### Searching crystals of space group P6_3mc for a target minimum direct gap

Goal: among 9 crystals of space group P6_3mc, one with a minimum direct gap of 3.2 eV, within 0.1 eV. The minimum direct gap is calculated per candidate with LAK in VASP. The crystal structures were relaxed with PBE before these calculations. Below, the candidates are listed with their known mean atomic mass.

```
candidate  mean atomic mass (u)
MgTe                      75.95
MgS                       28.18
CaIn2AsP                  75.12
MgSe                      51.64
MgO                       20.15
ZnTe                      96.49
AlGa2N3                   34.74
AlGa2Sb3                  88.62
CoAgO2                    49.70
```

Earlier results for crystals of space group P6_3mc suggest a rule. Those with a higher mean atomic mass mostly show a smaller minimum direct gap, and this steers the choice. The search begins with CoAgO2, which gives 0.9 eV. The value is too low. MgS, with a lower mean atomic mass of 28.18 u, comes next and gives 4.5 eV. A straight line through the last two results puts the target at a mean atomic mass of about 35.95 u. Of those left, AlGa2N3 comes nearest (34.74 u), and it gives 3.2 eV. With this result the target of 3.2 eV is met, and the search among the crystals is complete.